**Choosing among crystals of space group P6_3/mmc by shortest interatomic distance**

The task is to find, among 11 crystals of space group P6_3/mmc, a crystal whose shortest interatomic distance is 3.73 Å. A deviation of 0.03 Å is allowed. The calculations use PBE in the unnamed code, one crystal after another. The mean atomic mass of each candidate is already known. It is listed below.

| candidate | mean atomic mass (u) |
|---|---|
| Zr2BSe | 68 |
| Ru2AlC | 60 |
| Nb2BS | 57 |
| LiTaS2 | 63 |
| Ti3SiC2 | 33 |
| Na2CO3 | 18 |
| Ti3Al | 43 |
| Ge | 73 |
| LiNbSe2 | 64 |
| V2AlC | 35 |
| La | 139 |

What do earlier results tell us? For crystals of space group P6_3/mmc, the shortest interatomic distance is mostly larger when the mean atomic mass is higher. We pick candidates with this in mind. The search begins with Ge, which gives 2.49 Å. We are too low. A crystal with a higher mean atomic mass should help. La has 139 u and gives 3.73 Å. This crystal is the one we were looking for.